To find which of 13 films with (001) faces that contain tungsten reaches a surface energy of 4.16 J/m² within 0.20 J/m², calculations with PBEsol in the unnamed plane-wave code are made candidate by candidate.

For each candidate, earlier calculations give the mean nearest-neighbour distance shown in the table.

| candidate | crystal structure | film | mean nearest-neighbour distance (Å) |
|---|---|---|---|
| Rh2WO6(001) | P4_2/mnm | 9.0 Å | 1.909 |
| WMo2Si6(001) | C222 | 13.2 Å | 2.506 |
| CuWO4(001) | P2/c | 10.0 Å | 1.834 |
| AlWO4(001) | P2_1/c | 10.0 Å | 1.860 |
| V4W3(001) | I4/mmm | 10.6 Å | 2.558 |
| W2C(001) | Pbcn | 7.8 Å | 2.075 |
| TaW6(001) | C2/m | 21.1 Å | 2.691 |
| WPbS4(001) | I4_1/a | 11.6 Å | 2.312 |
| TiW(001) | P2_1/m | 20.5 Å | 2.647 |
| WPbO4(001) | I4_1/a | 14.9 Å | 1.916 |
| WSi2(001) | I4/mmm | 11.7 Å | 2.556 |
| NiWO4(001) | P2/c | 4.9 Å | 1.799 |
| WMo2(001) | Cmcm | 8.9 Å | 2.653 |

For films with (001) faces that contain tungsten, earlier results indicate that the surface energy is mostly higher where the mean nearest-neighbour distance is larger. The search uses this as a guide.

Calculated first, WMo2Si6(001) gives 2.23 J/m².

The value falls short, so the choice falls on a larger mean nearest-neighbour distance: WMo2(001) (2.653 Å) yields 3.29 J/m².

Since the result is too low, the next candidate has a larger mean nearest-neighbour distance. This is TaW6(001), at 2.691 Å, and it gives 4.10 J/m².

This ends the search: TaW6(001) gives 4.10 J/m², after three runs.